Here the question was which of 12 crystals with the fluorite structure reaches a shear modulus of 15.42 GPa, to within 3.00 GPa. The candidates were done one after another with SevenNet-l3i5 in SevenNet.

Here is the mean nearest-neighbour distance of each candidate, taken from earlier calculations:

```
candidate  mean nearest-neighbour distance (Å)
ErH2                                     2.221
CoSi2                                    2.324
CeO2                                     2.366
NiSi2                                    2.354
CrH2                                     1.778
HfO2                                     2.198
ZrO2                                     2.230
TiF2                                     2.247
SnO2                                     2.227
LuH2                                     2.175
LaH2                                     2.449
TiO2                                     2.095
```

The choice is guided by earlier results for crystals with the fluorite structure: in those, a larger mean nearest-neighbour distance mostly came with a lower shear modulus. The search begins with ZrO2. Its shear modulus is 93.41 GPa. The value is too high. Going to a larger mean nearest-neighbour distance leads to LaH2 at 2.449 Å, which gives 14.10 GPa. This crystal is the answer, since its result is within the tolerance of the target.